# Zr2SO3 (Pmm2): biaxial strain in the (001) plane required for a target band gap

Search over the biaxial strain in the (001) plane for Zr2SO3 (Pmm2), target band gap 1.634 eV, tolerance 0.020 eV. Method PBE, program Quantum ESPRESSO. The calculations can be done at -2, -1, 0, +1 and +2 % and at no other settings.

The first calculation, at 0 %, yields 1.841 eV. With the value too high and only one run so far, the next run is at −2 %. It gives 1.625 eV. That meets the target 1.634 eV within tolerance. Search stopped after two runs.